Which biaxial strain in the (100) plane gives TaMoS4 (Cm) the wanted volume per atom

Finding the biaxial strain in the (100) plane at which the volume per atom of TaMoS4 (Cm) is 17.32 Å³, within 0.04 Å³, took several LDA calculations in SIESTA 5.4.2, which I describe below. The settings open to us are -1.5, -0.75, 0, +0.75 and +1.5 %, and no other values can be run.

My starting point was -1.5 %, and the result there was 16.72 Å³. Since the value was too low and stretching a crystal usually gives it more volume, the sensible next step was 0 %. It gave 17.12 Å³. A linear estimate from the last two runs gives roughly +0.75 %, and since +0.75 % is the nearest available setting, I ran that and obtained 17.33 Å³. Since this lies within the tolerance, the search was complete after three runs.